Minimum direct gap across crystals that contain calcium: looking for a match to the target

Which of 13 crystals that contain calcium has a minimum direct gap of 4.75 eV, within 0.20 eV? The minimum direct gap was calculated with PBE in Quantum ESPRESSO, one candidate at a time. The formation energy of each candidate is known from earlier calculations and listed below.

| candidate | structure | formation energy (eV/atom) |
|---|---|---|
| CaMnO3 | I4/mcm | −2.291 |
| BaCaLuAsO6 | P4_2/mmc | −2.543 |
| Ca3BN3 | P4/mmm | −1.093 |
| CaTiO3 | cubic perovskite | −3.090 |
| CaPbF4 | R-3m | −3.139 |
| CaHfO2F2 | R3m | −3.573 |
| CaPbB4C4 | I422 | −0.010 |
| CaMn2O4 | Fddd | −2.101 |
| Ca2MgMoO6 | I4/m | −2.621 |
| CsCaIBr2 | Pmma | −1.967 |
| Ca2NF | R-3m | −2.047 |
| Ca2Zn3Te3Se2 | R3m | −0.907 |
| Ca2HN | P-3m1 | −0.732 |

Among crystals that contain calcium, a higher formation energy has mostly gone with a smaller minimum direct gap in earlier results, and the search uses this.

The first candidate is Ca2MgMoO6, whose minimum direct gap comes out at 2.40 eV. That is too low, so a crystal with a lower formation energy comes next: CaHfO2F2, with a formation energy of −3.573 eV/atom. It gives 4.64 eV. The search is finished: this is the crystal that was sought, found after two runs.